Target: band gap of Ga2TeSe (P6_3mc) equal to 0.807 eV, tolerance 0.040 eV. Variable: biaxial strain in the (0001) plane. Method: HSE06@PBE. Program: GPAW. Prior to these calculations, all structures were relaxed with r2SCAN+D3(BJ). Runs are available only at the following settings: -1.6, -0.8, 0, +0.8 and +1.6 %.

The initial calculation at 0 % yields 1.070 eV. Since the value exceeds the target and a single point gives no slope, a run at +0.8 % follows. Result: 0.886 eV. Direction correct, step insufficient. Next run at +1.6 %: 0.697 eV. No available setting meets the tolerance. The target of 0.807 eV falls between the results for +0.8 % and +1.6 %, which are adjacent settings. Closest result: 0.886 eV, with +0.8 %. A straight line between the two results gives the target at approximately +1.13 %.